For ZnCdO2 (Pmc2_1), the strain along [001] under uniaxial stress is to be found at which the mean nearest-neighbour distance comes to 2.0257 Å, with a tolerance of 0.0006 Å. The runs are done with PET-OMAD-S in UPET. The runs are restricted to 0, +1, +2 and +3 %.

The first run is made at 0 %, and 2.0219 Å is obtained. It is known that stretching a crystal usually moves its atoms apart. With the current value too low, the search was therefore moved to +1 %, which gave 2.0243 Å. From a straight line through the last two results, the target is expected near +1.6 %. The run is made at +2 % and gives 2.0272 Å. A setting that meets the tolerance was not found. The results at +1 % and +2 %, which are neighbours among the available settings, lie on either side of 2.0257 Å, and the one at +1 % is closest, with 2.0243 Å. By linear interpolation, 2.0257 Å would be reached at about +1.5 %.